We search 13 gold-doped crystals that contain selenium for a maximum gap near the Fermi level of 0.95 eV, within 0.03 eV, running r2SCAN in VASP for one candidate at a time. The table below lists the change in volume per atom for each candidate, taken from earlier calculations.

| candidate | crystal structure | defect | change in volume (%) |
|---|---|---|---|
| Sn2Pb4Te5Se | P3m1 | Au-doped, cell of 36 atoms | -1.01 |
| Bi2SeO2 | I4/mmm | Au-doped, cell of 25 atoms | 6.15 |
| Mg2Pb4SeS5 | P3m1 | Au-doped, cell of 36 atoms | -1.28 |
| ZnCd2SeS2 | Imm2 | Au-doped, cell of 30 atoms | 0.87 |
| ZnCu2SiSe4 | I-4 | Au-doped, cell of 32 atoms | 0.77 |
| Pb2TeSe | Pm | Au-doped, cell of 24 atoms | -2.02 |
| Cd2TeSe | R3m | Au-doped, cell of 28 atoms | -1.08 |
| ZnCd3Se4 | P-43m | Au-doped, cell of 32 atoms | 0.71 |
| Cd6Se5S | R3 | Au-doped, cell of 24 atoms | -0.93 |
| Zn2Cd4Se5S | P3m1 | Au-doped, cell of 36 atoms | 0.49 |
| Ag2HgSiTe2Se2 | C2 | Au-doped, cell of 32 atoms | -1.08 |
| CdSe | zinc blende | Au-doped, cell of 32 atoms | -0.76 |
| Al2CdSe4 | I-4 | Au-doped, cell of 35 atoms | -0.50 |

The choice is guided by earlier results for gold-doped crystals that contain selenium, where a larger change in volume per atom mostly went along with a larger maximum gap near the Fermi level.

1. We start with Au-doped CdSe. Its maximum gap near the Fermi level comes out as 0.69 eV.
2. Because the result is too low, Au-doped ZnCu2SiSe4 is calculated next. Its change in volume per atom of 0.77 % is larger, and it yields 0.95 eV.

The result is close enough to 0.95 eV, so we have found the crystal we were after.